We look for the crystal among 10 crystals of space group Pmm2 that contain arsenic whose band gap is 0.587 eV, within 0.030 eV, and calculate the band gap of one candidate at a time with PBE+D3(BJ) in GPAW. All calculations start from structures that PBEsol had already relaxed. The following table gives the known mean atomic mass of all candidates.

\begin{tabular}{lr}
\hline
candidate & mean atomic mass (u) \\
\hline
In4SbAs2P & 95.2 \\
Al8SbAs6P & 51.1 \\
Ga3InAs2P2 & 67.0 \\
Al3GaSb2As2 & 68.0 \\
Al2Ga2SbAs3 & 67.5 \\
Ga2In2SbAs3 & 89.5 \\
GaInAsP & 72.6 \\
Ga8SbAs6P & 72.5 \\
GaIn3Sb2As2 & 100.9 \\
In4B4Sb5As3 & 83.5 \\
\hline
\end{tabular}

The choice follows a trend from earlier results for crystals of space group Pmm2 that contain arsenic: those with a higher mean atomic mass mostly have a smaller band gap.

We begin with Ga3InAs2P2 and obtain 0.692 eV. To bring the result down, the next candidate is GaInAsP, whose mean atomic mass of 72.6 u is higher. It gives 0.366 eV. A straight line through the last two results puts the target at a mean atomic mass of about 68.8 u. Of the candidates left, Al3GaSb2As2 comes nearest with 68.0 u, and it gives 0.572 eV. This meets the target of 0.587 eV, so this crystal is the one sought.